The aim is to find, among 13 crystals that contain sodium, one whose density is 2.41 g/cm³ within 0.20 g/cm³. Candidates are done one at a time, with PBEsol in VASP.

The candidates and their known mean atomic mass are as follows:

| candidate | mean atomic mass (u) |
|---|---|
| NaNiSe2 (C2/c) | 60 |
| NaLi2Co3O6 (C2/m) | 26 |
| NaLiSb2Se4 (Pmm2) | 74 |
| NaBrF6 (R-3) | 27 |
| NaHg2 (P6/mmm) | 141 |
| Na2O (antifluorite) | 21 |
| Na4H3F (Pm-3m) | 14 |
| NaLiH4N2 (Fdd2) | 8 |
| Na3Li5O4 (P-43m) | 14 |
| NaPO2 (Imm2) | 21 |
| NaTlSb2S4 (C2/m) | 75 |
| Na3W4O12 (Im-3m) | 52 |
| K3NaCr2O8 (P-3m1) | 27 |

In crystals that contain sodium, mean atomic mass and density mostly rise together, according to earlier results. So a higher mean atomic mass points to a higher density. This guides the choice.

NaTlSb2S4 goes first and gives 5.22 g/cm³.

That is too high. The next candidate has a lower mean atomic mass. It is NaBrF6, at 27 u, and it gives 3.34 g/cm³.

The result lies above the target. Next is Na3Li5O4, with a lower mean atomic mass of 14 u. It gives 2.20 g/cm³.

The result lies below the target. Next is Na2O, with a higher mean atomic mass of 21 u. It gives 2.44 g/cm³.

Its value meets the target of 2.41 g/cm³. This is the crystal that was looked for.